**The volume per atom of AlBN2 (P3m1) as we varied the strain along [1-100] under uniaxial stress**

We used VASP with PBEsol to work out which strain along [1-100] under uniaxial stress gave AlBN2 (P3m1) a volume per atom of 8.110 Å³, allowing 0.005 Å³ either way. Only the settings -2.25, -1.5, -0.75 and 0 % are admissible for the calculations.

We started at 0 % and got 8.211 Å³. Since stretching a crystal usually gives it more volume, and our value was too high, we went to -0.75 % next. It came out at 8.178 Å³. We drew a straight line through the last two points, which hit the target near -2.30 %. We ran at -2.25 %, the closest setting we had, and got 8.112 Å³. That fell inside the tolerance, and we were done after three runs.